Which of 8 crystals of three elements has a formation energy of -0.6758 eV/atom, within 0.0500 eV/atom? We calculate the formation energy one candidate at a time with WC in SIESTA 5.4.2.

Earlier calculations provide the following volumes per atom for the candidates.

```
candidate  structure  volume per atom (Å³)
Cd5Se2S3        R-3m                 21.00
Mg8Se3S5        P3m1                 24.41
HfBeSi      P6_3/mmc                 13.87
Mg3ZnO4        Pm-3m                  9.59
KNi2Se2       I4/mmm                 19.51
CdPb2Te3       P-3m1                 31.51
GaIn3Sb4       P-43m                 33.65
BaLi2Se2      I4/mmm                 22.73
```

We are guided by a trend from earlier results for crystals of three elements: a larger volume per atom mostly comes with a higher formation energy.

The first result, for Cd5Se2S3, is -0.5710 eV/atom. To bring the value down, the search moves to a smaller volume per atom and takes KNi2Se2 (19.51 Å³), which gives -0.4999 eV/atom. The result for KNi2Se2 breaks the rule of thumb, a reminder that the volume per atom is not the only factor. The search continues. To bring the value down, the search moves to a smaller volume per atom and takes HfBeSi (13.87 Å³), which gives -0.6860 eV/atom. This is the crystal we were after, which completes the search.